## The shear modulus of Si3Sn (Fmm2) and the share of Sn replaced by Ge needed to hit the target

The question was what share of Sn replaced by Ge brings the shear modulus of Si3Sn (Fmm2) to 36 GPa, give or take 1 GPa. I searched for the answer with PET-MAD-S 1.6 in UPET 0.3.1. The settings available to me are 0, 33.3, 66.7 and 100 %, and nothing in between.

At 100 %, the first result was 43 GPa. The value from my first run was too high, and that run had used the last setting available in that direction. That left one side only, so I tried 33.3 % and got 36 GPa. That falls within the tolerance, so I did not need further runs. It took two runs in all.